# Adjusting biaxial strain in the (100) plane to bring InCuAsCl (I2_12_12_1) to a target volume per atom

Question: at which biaxial strain in the (100) plane does the volume per atom of InCuAsCl (I2_12_12_1) reach 23.9 Å³, within 0.1 Å³? I answer it with PBEsol calculations in GPAW. My calculations are restricted to -1, 0, +1 and +2 %, so the answer has to come from those runs.

First run at 0 %: 24.1 Å³.
The value so far is too high. Since stretching a crystal usually gives it more volume, I moved to -1 %, which gives 23.9 Å³.
This is close enough to 23.9 Å³, and the search ends.